## Choosing from crystals that contain indium on the basis of effective electron mass

This entry seeks a crystal with an effective electron mass of 0.500 mₑ, within 0.020 mₑ, among 16 crystals that contain indium. Each candidate is calculated in turn with LAK, using VASP.

The following table gives, for each candidate, the minimum direct gap as found in earlier calculations.

| candidate | minimum direct gap (eV) |
|---|---|
| In4As3P (Cm) | 0.50 |
| Sc2AlInO6 (R3) | 4.75 |
| YSc2In2N5 (R3m) | 2.29 |
| GaInN2 (P-4m2) | 0.82 |
| Al2InAs3 (P3m1) | 1.55 |
| Y2Sc2InN5 (R-3m) | 1.85 |
| InP (wurtzite) | 1.38 |
| ScAl2In3N6 (P31m) | 1.94 |
| In5AsP4 (I-4m2) | 1.07 |
| In2O3 (R-3c) | 1.95 |
| AlInO3 (P6_3/mmc) | 3.48 |
| InAgSeS (I2_12_12_1) | 0.95 |
| ScInN2 (P3m1) | 1.97 |
| Al2In3BN6 (P3m1) | 1.17 |
| GaInAsP (P-4m2) | 1.02 |
| AlIn3B2N6 (Cm) | 1.12 |

The choice is guided by earlier results for crystals that contain indium, in which a larger minimum direct gap is mostly accompanied by a larger effective electron mass. GaInN2 is taken first. Its effective electron mass is 0.094 mₑ. With the result below the target, AlInO3 follows, having a minimum direct gap of 3.48 eV, which is larger. Its result is 0.298 mₑ. The result falls short of the target. The next candidate is therefore Sc2AlInO6, whose minimum direct gap is larger at 4.75 eV, and it yields 0.498 mₑ. With the target of 0.500 mₑ met within the tolerance, the search ends here, after three runs, with this crystal.